At which shear strain between [100] and [001] does Al2AsP (P-4m2) reach a mean nearest-neighbour distance of 2.401 Å, within 0.001 Å? We settle this with WC calculations done in GPAW 26.7.0. We can run the calculation at 0, +1.5, +3 and +4.5 %, but not at settings between these values.

Our first calculation was done at +4.5 %. It gives 2.387 Å.

The first run already used the setting at the end of the range, and its value came out too low. Only settings on one side remain, so the next run used +3 %, which gave 2.391 Å.

From a linear estimate through the last two points, the target lies near -0.7 %. We ran the closest available setting, 0 %, and obtained 2.401 Å.

That meets the target of 2.401 Å within the tolerance, which ends the search after three runs.